### Searching crystals that contain sulfur for a chosen formation energy

Candidates are calculated one after another until one has a formation energy of -0.186 eV/atom, within 0.030 eV/atom. The pool holds 12 crystals that contain sulfur. The method is LDA in CP2K.

Earlier calculations provide the volume per atom for all candidates. The table gives them.

\begin{tabular}{lr}
\hline
candidate & volume per atom (Å³) \\
\hline
Cd3SO6 (P2\_1/m) & 12.549 \\
Co3Ni3Sn4Te3S (Cm) & 18.193 \\
Hg4TeSeS2 (Pmm2) & 27.720 \\
Zn2CdHgSeS3 (Pm) & 22.212 \\
SnSO (P2\_13) & 15.308 \\
AlPS4 (P222) & 23.152 \\
Hg5Se2S3 (I-4m2) & 26.092 \\
CdHgS2 (P-4m2) & 24.577 \\
ZnCd4Se2S3 (Imm2) & 24.258 \\
Mo2SeS3 (C2/m) & 17.617 \\
Al2CuSnS5 (P3m1) & 17.494 \\
GaAgTeS (I2\_12\_12\_1) & 24.447 \\
\hline
\end{tabular}

The choice of candidate follows a rule for crystals that contain sulfur. In earlier results, a larger volume per atom mostly came with a higher formation energy.

The first candidate is ZnCd4Se2S3. Its formation energy comes out as -0.647 eV/atom. The target is higher. Hence Hg4TeSeS2 is tried, whose volume per atom is larger at 27.720 Å³. Its value is -0.205 eV/atom. This crystal meets the target of -0.186 eV/atom. The search ends here.